### Formation energy across crystals that contain tin: finding a crystal with a set value

Suppose a formation energy of −0.429 eV/atom is required, within 0.030 eV/atom. Which of 12 crystals that contain tin provides it? We calculate candidates one at a time, using UPET with PET-OMat-S. Earlier calculations give the following values of mean nearest-neighbour distance for the candidates.

| candidate | structure | mean nearest-neighbour distance (Å) |
|---|---|---|
| Nb3Ir3Si2GeSn | Pm | 2.50 |
| GaSn3 | Fm-3m | 3.23 |
| LiZnAuSn | F-43m | 2.87 |
| Cd2GeSnAs4 | P1 | 2.55 |
| Ta4PtSnC4 | P3m1 | 2.15 |
| Au2PdSn | Heusler | 2.89 |
| SiGeSn3 | R3m | 2.63 |
| Co3SiSn3 | Cm | 2.42 |
| Hf3SnC2 | P-3m1 | 2.07 |
| GeSnN2 | R-3m | 2.23 |
| Si4Ge4SnPbC2 | Cm | 2.24 |
| Ca3La3Sn2 | Pmmm | 3.55 |

Here we rely on earlier results for crystals that contain tin, in which a larger mean nearest-neighbour distance mostly goes together with a lower formation energy. A first calculation on SiGeSn3 returns 0.088 eV/atom. To bring the result down, the search picks a crystal with a larger mean nearest-neighbour distance: Ca3La3Sn2 (3.55 Å). It gives −0.413 eV/atom. With this crystal the search ends after two runs.